The aim is to find the pressure at which the lattice parameter a of ZnCdH2F2 (Cmmm) reaches 5.71 Å, within 0.02 Å. Calculations with PBEsol in VASP are used to answer this. The choice is limited to 0, 5, 10 and 15 GPa, because runs were possible only at these settings.

A first run at 5 GPa results in 5.83 Å. Up to this point the value was too high. It is known that pressure usually shortens the lattice parameters, so the search moved to 15 GPa and obtained 5.59 Å. The last two runs give a linear estimate of about 10.0 GPa. The nearest setting to this is 10 GPa, where the result is 5.70 Å. The difference from the target is within the tolerance, and the search was complete after three runs.